# Finding the biaxial strain in the (10-10) plane at which AlB2 (P6/mmm) reaches a target minimum optical phonon frequency

For AlB2 (P6/mmm), which biaxial strain in the (10-10) plane brings the minimum optical phonon frequency to 286 cm⁻¹? We accept a result within 2 cm⁻¹. Calculations are done with WC, using SIESTA. The setting is limited to a fixed set. It can take 0, +0.75, +1.5 and +2.25 %, and nothing in between.

At 0 %, the first run gives 306 cm⁻¹. The first run used the setting at one end of the range, and its value came out too high. Only settings on one side remain, so +0.75 % is next. It gives 287 cm⁻¹. This is within the tolerance. The search ends after two runs.